Our aim was to tune the biaxial strain in the (0001) plane until the strain normal to the plane of AlCuO2 (R-3m) came within 0.1 % of -0.4 %. All runs were done in UPET with PET-OMAD-S. The runs were limited to -2.4, -1.2, +1.2 and +2.4 %, so no other settings were available to us.

We started at -1.2 % and got 0.4 %.

So far the value is too high. We know that a crystal that is stretched in a plane usually gets thinner across it, so the next step was +1.2 %, which gave -0.4 %.

This is close enough to -0.4 %, and we are done after two runs.